We have 17 crystals that contain phosphorus and want the one whose maximum zone-centre phonon frequency without LO shift is 328.25 cm⁻¹, within 20.00 cm⁻¹. Each candidate gets its own PBE+D3(BJ) calculation in GPAW, one after another.

We already know the mean atomic mass of all the candidates:

| candidate | structure | mean atomic mass (u) |
|---|---|---|
| ScNbP2Cl2 | Pm | 45 |
| Al2AsP | R3m | 40 |
| SiPbP2 | P3m1 | 74 |
| Zn2PBr | R3m | 60 |
| Al2PN | P-6m2 | 25 |
| HfPI | P3m1 | 112 |
| Al3As2P | P3m1 | 44 |
| Zn2PBr | P3m1 | 60 |
| SnPbSbP | R3m | 120 |
| GaP | R-3m | 50 |
| Mg2PI | R3m | 52 |
| PtP2 | P-3m1 | 86 |
| In2SbP | P-4m2 | 96 |
| Be2PI | P3m1 | 44 |
| AlBP2 | P-6m2 | 25 |
| AlBPN | P-6m2 | 21 |
| ZnHgPI | P3m1 | 106 |

Among earlier results for crystals that contain phosphorus, those with a higher mean atomic mass mostly have a lower maximum zone-centre phonon frequency without LO shift, so that is what guides the choice here. Beginning with Al3As2P, we get a maximum zone-centre phonon frequency without LO shift of 434.60 cm⁻¹. The value lies above the target. A crystal with a higher mean atomic mass should help, so Zn2PBr (R3m) (60 u) is next, giving 355.75 cm⁻¹. We're above the target, so we pick SiPbP2, whose mean atomic mass of 74 u is higher. That gives 525.82 cm⁻¹. Contrary to the rule of thumb, SiPbP2 ends up further from the target. Clearly more than the mean atomic mass matters, but the search continues. We're above the target, so we pick ZnHgPI, whose mean atomic mass of 106 u is higher. That gives 318.29 cm⁻¹. With that result, close to 328.25 cm⁻¹, this crystal is the one the search was looking for.